## Searching crystals that contain selenium for a given effective electron mass

Which of these 15 crystals that contain selenium has an effective electron mass of 0.337 mₑ, within 0.010 mₑ? We'll check them one by one, using PBE in CP2K. The table below shows the minimum direct gap for each candidate. We have these from earlier calculations.

| candidate | structure | minimum direct gap (eV) |
|---|---|---|
| Cd4SeS3 | P-43m | 0.85 |
| ZnHgSiSe4 | I-4 | 1.37 |
| Ba2SeI2 | Ibam | 2.59 |
| Sb2As2Te5Se | Pm | 0.40 |
| CaZrSeO2 | Amm2 | 2.48 |
| AlAgTeSe | Cc | 1.04 |
| Mg3Zn4CdSe8 | Pm | 1.39 |
| NaAgSe | I4/mmm | 1.88 |
| Zn6TeSe5 | P3m1 | 0.35 |
| Al2Au2TeSe3 | C2 | 0.91 |
| MgPb2SeS2 | Imm2 | 1.15 |
| CdPbTeSe | P3m1 | 1.00 |
| ScAlGaInSe6 | R3 | 0.81 |
| Mg3Se2S | Imm2 | 2.44 |
| In8TeSeS6 | Cm | 1.41 |

Earlier results for crystals that contain selenium show a pattern. Those with a larger minimum direct gap mostly have a larger effective electron mass. We use that to pick the next candidate.

The first run is Cd4SeS3, and it gives 0.097 mₑ. Too low. So next we want a larger minimum direct gap. That's Mg3Se2S, at 2.44 eV. It gives 0.200 mₑ. The value is too low, so we move to a larger minimum direct gap. We take Ba2SeI2 (2.59 eV) and get 0.343 mₑ. Good. This is the crystal we wanted.